**Controlling the density of states near the Fermi level of CrMo (Cmmm) with the thickness of a film with (010) faces: a worked exercise**

Exercise: find the thickness of a film with (010) faces for which the density of states near the Fermi level of CrMo (Cmmm) equals 0.836 states/eV per atom to within 0.020 states/eV per atom. We use LDA, as implemented in FLEUR MaX-R8.1. The crystal structures were relaxed beforehand with PBEsol. The calculations are limited to the settings 6.4, 8.5, 10.7 and 12.8 Å.

Start with a run at 6.4 Å. This gives 1.204 states/eV per atom. The first setting lies at the end of the range. Its value is too high. So the search continues on the one side that is left, with 8.5 Å. This gives 1.081 states/eV per atom. We are closer, but still short of the target. We push on to 10.7 Å and get 0.969 states/eV per atom. The last step went the right way, but not far enough. We continue to 12.8 Å. This gives 0.835 states/eV per atom. The tolerance is met. The search took four runs.